### The density of AlSb (zinc blende) as a function of the biaxial strain in the (001) plane

Our aim is a density of 4.350 g/cm³ for AlSb (zinc blende), within 0.010 g/cm³, by choosing the biaxial strain in the (001) plane. We find the right setting through LDA calculations done with VASP. We are restricted here to a fixed set of settings, namely -4.5, -3, -1.5 and 0 %.

Our starting point is 0 %. There the result is 4.290 g/cm³.
The result is too low. Physics helps with the next choice here: stretching a crystal usually lowers its density. Following this, we move to -3 %, which gives 4.428 g/cm³.
A straight line through the last two runs reaches the target at about -1.3 %. The nearest setting available is -1.5 %, which gives 4.356 g/cm³.
The result is within the tolerance of the target value, so no further runs are needed. In total the search took three runs.